**Finding the biaxial strain in the (001) plane that gives CdCu2SnO4 (C2/m) a target in-plane stress**

Question: at which biaxial strain in the (001) plane does the in-plane stress of CdCu2SnO4 (C2/m) come to 1.97 GPa, within 0.40 GPa? I answer it with PBE+D3(BJ) calculations in CP2K. Only -2, -1, +1 and +2 % can be computed, so I stay with those.

At +2 % the result is 3.96 GPa.

The value so far is too high. Since more stretching needs more tensile stress, I moved to -1 %, which gave -2.01 GPa.

Drawing a straight line through the last two results, I expect the target at about +1.0 %. At +1 %, the nearest setting, the result is 2.02 GPa.

This is close enough to 1.97 GPa. The search ends after three runs.